# Strain along [010] under uniaxial stress that gives WMo2S6 (Cm) the wanted transverse strain

At which strain along [010] under uniaxial stress does the transverse strain of WMo2S6 (Cm) come to 0.14 %? The answer is found by calculations with PBE+D3(BJ) in GPAW. A deviation of up to 0.03 % is accepted. Runs are possible only at the following settings: -1.5, -0.75, +0.75 and +1.5 %.

Run one uses +1.5 %. It yields -0.33 %.
The value so far is too low. Since a crystal that is stretched in one direction usually shrinks across it, the next setting is taken from the side this points to. That setting is +0.75 %. It gives -0.16 %.
The linear estimate through the two latest points is -0.57 %. Rounded to an available setting, this is -0.75 %. The calculation there gives 0.16 %.
This meets the tolerance. The workflow ends the search.